Finding the biaxial strain in the (0001) plane that gives MgZnO2 (R-3m) a target effective hole mass

I want the biaxial strain in the (0001) plane at which the effective hole mass of MgZnO2 (R-3m) reaches 1.29 mₑ, within 0.01 mₑ. I calculate it with RPBE in SIESTA 5.4.2. Runs are possible at -2, -1, 0, +1 and +2 % only.

First run, at 0 %: 1.24 mₑ. Too low. One run does not show which way to go, so I try +1 %. It gives 1.27 mₑ. From a straight line through the last two runs: about +1.7 %. Next run at +2 %, the closest I can use. Result: 1.30 mₑ. That meets the target: +2 %, with 1.30 mₑ.